Which pressure gives TiGeO4 (F-43m) the wanted volume per atom

To find the pressure that gives TiGeO4 (F-43m) a volume per atom of 22.655 Å³ within 0.060 Å³, I ran BLYP calculations in SIESTA 5.4.2. Runs are possible only at 0, 1.5, 3, 4.5 and 6 GPa.

Starting at 1.5 GPa gives 23.437 Å³. The value so far is too high. Since pressure lowers the volume per atom, the next run was 3 GPa, which gave 23.087 Å³. The linear estimate from the last two runs is about 4.9 GPa. The closest setting available is 4.5 GPa, giving 22.773 Å³. The value moved toward the target but did not reach it. At 6 GPa, further along, it is 22.482 Å³. Between the neighbouring settings 4.5 GPa and 6 GPa, the result crosses 22.655 Å³, but neither one is within the tolerance. So no available setting meets the target. The closest result is 22.773 Å³, from 4.5 GPa. Linear interpolation puts 22.655 Å³ at about 5.1 GPa.